Wanted is the share of N replaced by O at which the density of La4B2N5 (C2/m) comes to 6.80 g/cm³, give or take 0.01 g/cm³. The answer comes from calculations with SevenNet-l3i5 in SevenNet. Results can be obtained at 0, 40, 60, 80 and 100 % only.

A first calculation at 100 % yields 6.83 g/cm³.

The first run used an end setting. Its result is too high. So the remaining candidates all lie on one side. The run at 80 % comes next. It yields 6.80 g/cm³.

The result is close enough to the target. No further runs are needed.